r2SCAN calculations in VASP are used to find the pressure at which the lattice parameter c of Mg (hcp) equals 5.102 Å to within 0.003 Å. Runs are available at 0, 0.5, 1 and 1.5 GPa and at no other settings.

Starting at 0 GPa, we get a result of 5.141 Å. The value obtained so far is too high. Since pressure usually shortens the lattice parameters, the next run uses 0.5 GPa, which gives 5.121 Å. The linear estimate from the last two runs is about 0.98 GPa. The nearest setting we can use is 1 GPa, and it gives 5.102 Å. The result is close enough to the target of 5.102 Å, and no further runs are needed.